At which share of In replaced by Al does the lattice parameter a of In3P2N (Pm) reach 6.34 Å, within 0.03 Å? Calculations with r2SCAN in VASP can answer this. Runs were possible at a fixed set of settings only. These were 0, 33.3, 66.7, 83.3 and 100 %.

The search begins at 100 %, with a result of 6.24 Å. The first run sat at one end of the range of settings, and its value was too low. That leaves only settings on one side. The next run uses 66.7 %. It gives 6.44 Å. A linear estimate puts the target at roughly 83 %. We try 83.3 %, the nearest setting, and get 6.35 Å. The value is within the tolerance. No further runs are needed.